**Matching a wanted elastic constant C33 across crystals of space group P3m1**

The task: find one of 16 crystals of space group P3m1 whose elastic constant C33 is 523.3 GPa, within 20.0 GPa. We calculate candidates one by one with r2SCAN in the unnamed code. The table below shows the mean nearest-neighbour distance for each candidate, taken from earlier calculations.

| candidate | mean nearest-neighbour distance (Å) |
|---|---|
| NiCuRu | 2.507 |
| HfMoSi | 2.526 |
| Al2CuPt | 2.536 |
| TiMoSi | 2.515 |
| HfWC | 2.185 |
| Al3GaIn2Sb6 | 2.699 |
| AgRhIr2 | 2.687 |
| CuAgIrRu | 2.639 |
| Ta3MoC2 | 2.164 |
| ZrWC | 2.194 |
| Hf2WCN2 | 2.228 |
| Ta3WC2 | 2.165 |
| ZnCd3Te2Se2 | 2.650 |
| MgCd3O4 | 2.106 |
| TiCu | 2.595 |
| Ga2InAs2P | 2.464 |

Earlier results for crystals of space group P3m1 show that those with a larger mean nearest-neighbour distance mostly have a lower elastic constant C33. We use this to guide the choice.

Candidate one is ZnCd3Te2Se2. The calculation gives 85.6 GPa.

The result lies below the target. The next candidate needs a smaller mean nearest-neighbour distance. We take Ta3MoC2 (2.164 Å) and get 515.1 GPa.

This crystal meets the target. No further calculation is needed.